For Si (diamond), which share of Si replaced by Sn gives a volume per atom of 22.84 Å³, to within 0.80 Å³? Calculations with SevenNet-0, run in SevenNet, will tell us. The runs are restricted to 0, 25, 50, 75 and 100 %, and no other settings can be used.

We start at 50 %, which gives 27.72 Å³. This is too high. With only one run it is not clear which way to go, so a second run is made at 25 %. It gives 23.27 Å³. The target of 22.84 Å³ is met within the tolerance, and the search ends here.